This section finds, by PET-MAD-S 1.6+D3(BJ) calculations in UPET, the share of In replaced by Ga at which the maximum zone-centre vibration frequency of InAs (zinc blende) comes within 3.00 cm⁻¹ of 214.07 cm⁻¹. Calculations are available only at 0, 25, 50, 75 and 100 %.

Starting at 75 %, the value obtained is 250.50 cm⁻¹. The value exceeds the target. One run does not show which way to go, so the next is at 50 %, giving 243.29 cm⁻¹. A further step in the same direction, to 0 %, gives 212.34 cm⁻¹. This satisfies the tolerance for the target value 214.07 cm⁻¹, and the search ends after three runs.